Using UPET at the PET-OMat-S level, we looked for a crystal among 9 crystals of space group P3m1 that contain phosphorus whose minimum optical phonon frequency is 58.2 cm⁻¹, within 4.0 cm⁻¹, one calculation at a time.

The bulk modulus of each candidate is already known from earlier calculations:

| candidate | bulk modulus (GPa) |
|---|---|
| In6AsP5 | 55.4 |
| MgCd2AsP | 54.3 |
| Ga3BiSbP | 45.7 |
| HgSiPN | 87.1 |
| AlB2PN2 | 194.8 |
| Al3BSbP3 | 75.7 |
| Al4As3P | 68.7 |
| Al4AsP3 | 77.2 |
| MnCrGeP | 113.5 |

Going by earlier results for crystals of space group P3m1 that contain phosphorus, candidates with a higher bulk modulus should mostly have a higher minimum optical phonon frequency, so the choice is made on that basis. First up is HgSiPN: its minimum optical phonon frequency comes out at 64.1 cm⁻¹. The value is too high, so the next candidate, Al4AsP3, has a lower bulk modulus (77.2 GPa). It yields 68.3 cm⁻¹. With Al4AsP3 the result drifted away from the target, against expectation from the bulk modulus. So the bulk modulus is not all that counts, and we went on. Since the value exceeded the target, Al3BSbP3 was chosen for its lower bulk modulus of 75.7 GPa. The result was 57.8 cm⁻¹. That identifies the crystal sought, and no further candidates are needed.